### Selection among crystals that contain copper by volume per atom

Calculations with MACE-MPA-0 in MACE are carried out on 12 crystals that contain copper, one at a time, to find one with a volume per atom of 13.207 Å³, within 0.200 Å³. The following table lists the candidates and their known mean atomic mass.

| candidate | mean atomic mass (u) |
|---|---|
| GaCuSi2O6 (R3) | 28.54 |
| Cu6AgPt (P-6m2) | 85.53 |
| Cu2AgSn (Cmcm) | 88.42 |
| In5CuO8 (F-43m) | 54.69 |
| TaNbCo3Cu3 (P-6m2) | 80.16 |
| AlCdCuO3 (P3m1) | 41.82 |
| Na3CuBr4 (P-43m) | 56.52 |
| ZnCuGe2O6 (R3) | 37.02 |
| Al4NiCu (P4/mmm) | 38.36 |
| Al2Ni2Cu (P3m1) | 46.98 |
| NiCuAgSn (F-43m) | 87.20 |
| AlGaCu2O4 (P-3m1) | 35.97 |

The selection of candidates is guided by earlier results for crystals that contain copper, in which a higher mean atomic mass mostly goes with a larger volume per atom. Cu2AgSn is taken as the first candidate. The calculated volume per atom is 16.134 Å³. As the result is too high, a candidate with a lower mean atomic mass is taken next. For TaNbCo3Cu3 (80.16 u), the calculation gives 12.592 Å³. The straight line through the two latest results reaches the target at a mean atomic mass near 81.59 u. Cu6AgPt, whose mean atomic mass of 85.53 u is the closest among those left, gives 13.231 Å³. The value agrees with the target of 13.207 Å³ within the tolerance, so this crystal is the one being looked for.